# Target minimum direct gap among crystals of three elements

Search over 10 crystals of three elements for a minimum direct gap of 6.094 eV within 0.100 eV. Method: rSCAN in GPAW 26.7.0, one candidate per run. All structures had been relaxed with PBEsol first.

Known mean atomic mass of each candidate:

| candidate | structure | mean atomic mass (u) |
|---|---|---|
| TiSi5N8 | F-43m | 21.45 |
| Sb3AsS3 | R3m | 76.63 |
| Ga2HgTe4 | I-4 | 121.49 |
| ZnGeAs2 | I-42d | 71.96 |
| Al2SiO5 | Pnma | 20.26 |
| ZnSnAs2 | I-42d | 83.48 |
| Hf3TiO8 | I-42m | 59.28 |
| In2AsP | R3m | 83.88 |
| Mg4TeSe3 | P-43m | 57.72 |
| Al3InSb4 | P-43m | 85.35 |

Earlier results for crystals of three elements show that those with a higher mean atomic mass mostly have a smaller minimum direct gap. This guides the choice. For Sb3AsS3, tried first, the minimum direct gap comes out at 2.075 eV. Too low. Next is Al2SiO5, whose mean atomic mass is lower (20.26 u). Result: 6.112 eV. This crystal is therefore the answer, found after two runs.